Which of 11 crystals of space group P-4m2 that contain arsenic has an elastic constant C13 of 44 GPa, within 1 GPa? The elastic constant C13 is calculated for one candidate at a time with PET-OMAD-S in UPET 0.3.1.

Known volumes per atom from earlier calculations, one per candidate:

| candidate | volume per atom (Å³) |
|---|---|
| LiIn3As2Se2 | 27.0 |
| AlInAs2 | 25.4 |
| GaBAs2 | 17.8 |
| Al2Ga2SbAs3 | 24.3 |
| Ga2AsN | 16.4 |
| GaIn3As2P2 | 25.4 |
| In4AsP3 | 26.1 |
| AlIn3As4 | 26.8 |
| Al4AsP3 | 21.0 |
| Ga3InAs4 | 24.0 |
| Ga4AsP3 | 20.7 |

Earlier calculations on crystals of space group P-4m2 that contain arsenic show volumes per atom and elastic constants C13 mostly moving in opposite directions: a larger volume per atom tends to come with a lower elastic constant C13. The search relies on this.

We begin with LiIn3As2Se2. Its elastic constant C13 comes out as 31 GPa. The value is too low. Moving to a smaller volume per atom, we take Al4AsP3, whose volume per atom is 21.0 Å³, and obtain 60 GPa. A linear estimate from the last two results places the target near a volume per atom of 24.3 Å³. The closest candidate left is Al2Ga2SbAs3, at 24.3 Å³, which yields 44 GPa. Al2Ga2SbAs3 meets the target with 44 GPa, after three runs.